Searching among crystals that contain molybdenum for a chosen effective hole mass

Among 15 crystals that contain molybdenum, we look for one with an effective hole mass of 0.674 mₑ, within 0.009 mₑ. The effective hole mass is calculated for one candidate at a time with r2SCAN in VASP 6.6.1. Before these calculations, each structure was relaxed with another method, PBE+D3(BJ).

Here is the band gap for each candidate, as found in earlier calculations.

| candidate | band gap (eV) |
|---|---|
| MoSeS (R3m) | 0.8 |
| Mo2SeS3 (P3m1) | 0.8 |
| Mo4Te3S5 (Pm) | 0.3 |
| MoS2 (P6_3/mmc) | 0.9 |
| NbReMo2Se8 (Imm2) | 0.7 |
| MoSe2 (R3m) | 0.8 |
| WMoSe4 (P-6m2) | 0.9 |
| W2Mo2SeS7 (Pm) | 0.9 |
| MoS2 (R3m) | 0.9 |
| Mo4TeSe2S5 (Pm) | 0.6 |
| W3MoS8 (Imm2) | 0.9 |
| Mo2SeS3 (P2/m) | 0.8 |
| MoSe2 (P6_3/mmc) | 0.8 |
| WMoS4 (R3m) | 0.9 |
| Mo2TeSe3 (P-3m1) | 0.3 |

The choice of candidates is guided by what earlier results show for crystals that contain molybdenum: a larger band gap usually comes with a smaller effective hole mass. The calculation for Mo2SeS3 (P2/m), the first candidate, gives 0.746 mₑ. Too high, so we move to a larger band gap. The choice is MoS2 (P6_3/mmc), whose band gap is 0.9 eV, and its result is 0.674 mₑ. This is close enough to the target of 0.674 mₑ, so this crystal is the one the search was looking for, found after two runs.